## Searching crystals that contain nickel for a target Debye temperature

Using PET-OMat-S in UPET, we calculate the Debye temperature of 10 crystals that contain nickel one by one until one reaches 462.99 K, within 10.00 K.

The mean atomic mass of each candidate is already known and is listed in the table below.

\begin{tabular}{lrr}
\hline
candidate & structure & mean atomic mass (u) \\
\hline
Ni3Pt5Si3Ge & Pm & 109.0 \\
ZrNi2PdSi4 & Pm & 53.4 \\
FeCo4Ni4 & I4/mmm & 58.5 \\
NiAg2 & Immm & 91.5 \\
NiIr & P4/mmm & 125.5 \\
CoNiB & Fmmm & 42.8 \\
Ni4Hg3Sn3 & P2/m & 119.3 \\
Co4Ni3Cu & P-4m2 & 59.4 \\
MnFeNi2 & Imm2 & 57.0 \\
Ni3Cu2AuSn2 & Pm & 92.2 \\
\hline
\end{tabular}

Within crystals that contain nickel, the Debye temperature has mostly been lower where the mean atomic mass is higher, according to earlier results. This rule, limited to crystals that contain nickel, steers the choice of candidates.

1. First calculated is Ni4Hg3Sn3, and the result is 220.87 K.
2. Because this is too low, we try Co4Ni3Cu, which has a lower mean atomic mass (59.4 u), and obtain 463.65 K.

The search ends with this crystal, after two runs.